The density of states near the Fermi level of Ni3Si (Cu3Au type) is to be brought to 1.18 states/eV per atom, within 0.01 states/eV per atom, by choosing the thickness of a film with (111) faces. Each run is a PBE calculation in GPAW. Restrict the search to 4, 6.1, 8.1 and 10.1 Å, since these are the only settings at which runs can be carried out.

Run 1 at 10.1 Å: 0.97 states/eV per atom.

Since the first run was already at an end of the range and came out too low, all remaining settings lie on one side. 8.1 Å is next and gives 1.04 states/eV per atom.

The step was in the correct direction yet fell short, so we move further, to 6.1 Å, and obtain 1.05 states/eV per atom.

Not far enough yet. Going on to 4 Å gives 1.18 states/eV per atom.

That lies within the tolerance, and the search is complete after four runs.